The task is to find which of 8 crystals that contain mercury comes to a minimum direct gap of 0.9 eV, allowing 0.1 eV. The candidates are calculated with PBEsol+D3(BJ) in GPAW 26.7.0, one at a time.

The following table shows the volume per atom of the candidates, which is known from earlier calculations.

```
candidate   structure  volume per atom (Å³)
ZnHgS2          P-4m2                  21.6
ZnCdHgTe3        P3m1                  30.8
HgF2         fluorite                  14.0
MgHgS2          P-4m2                  23.3
BeHgS2            R3m                  18.8
CdHgS2            R3m                  24.4
Zn2HgTe2Se      I-4m2                  27.0
CdHgS2          P-4m2                  24.4
```

Earlier results for crystals that contain mercury show that those with a larger volume per atom mostly have a lower value of the minimum direct gap. This was used to guide the choice of candidates. The first candidate is ZnCdHgTe3, and its minimum direct gap comes out as 0.2 eV. The result lies below the target, so ZnHgS2 is tried next, as its volume per atom is smaller (21.6 Å³). It gives 0.6 eV. A linear estimate points to a volume per atom of about 14.7 Å³. Among the remaining crystals, HgF2 is closest (14.0 Å³). For it, 0.9 eV is found. The result is within the tolerance, which means this crystal is the answer, found after three runs.